## Searching among crystals that contain zinc for a given minimum direct gap

Using r2SCAN in GPAW, we calculate the minimum direct gap of one candidate after another from 8 crystals that contain zinc until one comes within 0.080 eV of 2.075 eV. For each candidate, the formation energy is already known from previous calculations. These values are collected below.

```json
[
  {"candidate": "ZnPbS2", "structure": "R3m", "formation energy (eV/atom)": -0.7264},
  {"candidate": "Zn3Se2S", "structure": "Cmc2_1", "formation energy (eV/atom)": -0.8979},
  {"candidate": "ZnP4", "structure": "P4_12_12", "formation energy (eV/atom)": -0.1499},
  {"candidate": "Ca3ZnO4", "structure": "P-6m2", "formation energy (eV/atom)": -2.6332},
  {"candidate": "MgZnSi2O6", "structure": "C2/c", "formation energy (eV/atom)": -2.7204},
  {"candidate": "ZnPbSe2", "structure": "P-4m2", "formation energy (eV/atom)": -0.5505},
  {"candidate": "TiZnTl2S4", "structure": "C2/m", "formation energy (eV/atom)": -0.9161},
  {"candidate": "TiZnCu2Se4", "structure": "I-42m", "formation energy (eV/atom)": -0.7184}
]
```

Earlier results for crystals that contain zinc show that those with a higher formation energy mostly have a smaller minimum direct gap. This guides the choice of the next candidate.

1. Starting with Zn3Se2S, we obtain a minimum direct gap of 2.200 eV.
2. The result is above the target. We therefore move to a higher formation energy and take ZnPbS2 (−0.7264 eV/atom), which gives 2.056 eV.

This crystal is therefore the one we were looking for, and no further candidates need checking.